The objective was an effective electron mass of 0.429 mₑ, within 0.020 mₑ, from one of 9 crystals that contain tin. Candidates were calculated one after another in GPAW 26.7.0 with TASK. All calculations used structures previously relaxed at the PBEsol level.

Values of minimum direct gap for all candidates, taken from previous calculations, were as follows.

| candidate | structure | minimum direct gap (eV) |
|---|---|---|
| Ge5SnN8 | I-4 | 2.5 |
| MgZnSn2O6 | R3 | 3.7 |
| BaSn2PbO6 | Imm2 | 3.0 |
| Zr2HfSnO8 | I-42m | 5.3 |
| ZrHfSn2O6 | R3m | 4.1 |
| SiGeSnN4 | I2_12_12_1 | 2.8 |
| SnSiO4 | Cmmm | 3.9 |
| Li8SnO6 | R-3 | 5.9 |
| ZnCdSn2O6 | R3 | 2.9 |

The choice was guided by earlier results for crystals that contain tin, among which a larger minimum direct gap mostly went with a larger effective electron mass.

MgZnSn2O6 was calculated first. Its effective electron mass came out at 0.315 mₑ.

To bring the value up, a larger minimum direct gap was needed. ZrHfSn2O6, at 4.1 eV, was calculated and returned 0.439 mₑ.

The requirement was met, and no further crystals were examined.